## Finding the biaxial strain in the (10-10) plane at which MgZn5Se6 (P3m1) has the desired band gap

For MgZn5Se6 (P3m1), the biaxial strain in the (10-10) plane is sought at which the band gap equals 1.289 eV to within 0.010 eV. The calculations use LDA in VASP. Runs can be carried out at the following settings only: -0.8, 0, +0.8 and +1.6 %.

A first run is made at +1.6 %. It gives 1.198 eV. Since the first run was made at an extreme setting and returned a value that was too low, the search can continue in one direction only. The next run used 0 % and gave 1.381 eV.

From a straight line through the last two points, about +0.80 % is expected to meet the target. The nearest setting is +0.8 %, and it gives 1.290 eV. This is within the tolerance, and the search ends here.